Using UPET with PET-OMAD-S, we look for the pressure at which the density of Cs2NaYCl6 (Fm-3m) comes to 3.439 g/cm³, to within 0.010 g/cm³. Sampling is restricted to 0, 0.5, 1 and 1.5 GPa, with nothing in between.

With 0 GPa as the starting point, the value is 3.236 g/cm³. So far the result is too low. Because pressure raises the density, the search turns to 0.5 GPa. The run there gives 3.314 g/cm³. Following a straight line through the last two runs leads to about 1.30 GPa. At 1.5 GPa, nearest to that, the result is 3.446 g/cm³. This falls within the tolerance, so the search for 3.439 g/cm³ ends with three runs.